The question is at which share of P replaced by Sb the volume per atom of ZnSnP2 (I-42d) reaches 27.8 Å³, within 0.5 Å³. Calculations with PBEsol in the unnamed code answer it. Values can be obtained at 0, 25, 50, 75 and 100 %, but not in between.

A first run is made at 25 %. The result is 24.2 Å³. This is too low. One run does not show which way to go. So a second run is made at 50 %. It gives 26.2 Å³. By a linear estimate from the last two runs, the target lies at about 70 %. The next run is at 75 %, the closest setting. It gives 28.6 Å³. The settings 50 % and 75 % are neighbours. The target of 27.8 Å³ lies between their results. Neither result is within the tolerance. The closest is 75 %, with 28.6 Å³. A straight line between the two results reaches the target at about 67 %.